This entry searches 14 sheets that contain silicon for one with a minimum direct gap of 2.0 eV, within 0.1 eV. Each candidate is calculated in turn with PBE+D3(BJ) in VASP.

The mean nearest-neighbour distance of each candidate comes from earlier calculations and is collected in the following table.

| candidate | form | mean nearest-neighbour distance (Å) |
|---|---|---|
| SiSnCS | single layer | 2.01 |
| Si3As2O9 | 2 layers | 1.66 |
| SiPbAs2 | single layer | 2.46 |
| V2MoSiO10 | 2 layers | 1.68 |
| BeSiCS | single layer | 1.89 |
| SiPbN2 | single layer | 1.89 |
| SiPbCS | 2 layers | 2.03 |
| Mg2SiSe6S | single layer | 2.33 |
| SiP | 2 layers | 2.26 |
| SiSeS | 2 layers | 2.37 |
| PtSiTeSe2S | 2 layers | 2.43 |
| Si3GeC2O4 | 2 layers | 1.73 |
| Hg6Si2O7 | single layer | 1.83 |
| SiS2 | 2 layers | 2.15 |

Among sheets that contain silicon, a larger mean nearest-neighbour distance has mostly gone with a smaller minimum direct gap in earlier results. That is a useful guide for picking the next candidate.

The first candidate is SiP, and its minimum direct gap comes out as 1.5 eV. That is below the target. Next comes SiS2, with a smaller mean nearest-neighbour distance of 2.15 Å, and it gives 2.0 eV. This is the crystal that was being looked for, so the search ends here.